What strain along [001] under uniaxial stress gives MgZnO2 (Pmn2_1) a volume per atom of 11.79 Å³, within 0.01 Å³? Rigid-ion Morse calculations in LAMMPS 22 Jul 2025 provide the answer. The choice is limited to -2.4, -1.6, -0.8 and 0 %, since runs are possible only there.

The search starts at 0 %, which gives 11.85 Å³. So far the result is too high, and stretching a crystal usually gives it more volume. The search therefore continues with -0.8 %, giving 11.82 Å³.

A straight line through the last two runs reaches the target at about -1.60 %. The nearest available setting, -1.6 %, gives 11.79 Å³. That is close enough to 11.79 Å³. The search needed three runs in all.